To find a crystal with an electron affinity of 3.457 eV within 0.100 eV among 11 films that contain oxygen, candidates are calculated one after another with PBEsol in VASP 6.6.1. Earlier calculations provide the band gap of all candidates, as summarized below.

| candidate | crystal structure | film | band gap (eV) |
|---|---|---|---|
| ZrSiO4(001) | I4_1/a | 5.2 Å | 4.19 |
| KGdO2(11-20) | R-3m | 3.5 Å | 1.96 |
| SiGeN2O(001) | P2_1 | 14.4 Å | 2.76 |
| Mg2ZnCdO4(11-20) | R-3m | 7.7 Å | 0.48 |
| Ta3In3Te4O8(001) | – | 8 Å, Te at the surface | 0.15 |
| ZrO2(001) | P2_1/c | 10.4 Å | 3.53 |
| La2SO6(001) | C2/c | 11.9 Å | 3.95 |
| LiYO2(010) | P2_1/c | 15.2 Å | 3.06 |
| SrZnO2(001) | Pnma | 16.9 Å | 1.94 |
| HfTiO4(001) | C2/m | 14.5 Å | 2.92 |
| HfSiO4(110) | F-43m | 8.7 Å | 0.86 |

The choice is guided by earlier results for films that contain oxygen: in these, a larger band gap mostly comes with a smaller electron affinity.

Calculation starts with ZrSiO4(001), whose electron affinity comes out at 3.228 eV.

Since the result falls short of the target, the next choice is La2SO6(001), whose band gap of 3.95 eV is smaller. It yields 0.962 eV.

La2SO6(001) does not follow the rule of thumb, since its result lies further from the target. Factors besides the band gap play a part, and the search continues. With the result below the target, the search moves to a smaller band gap and takes SrZnO2(001) (1.94 eV), which gives 3.388 eV.

This is the crystal that matches 3.457 eV, found after three runs.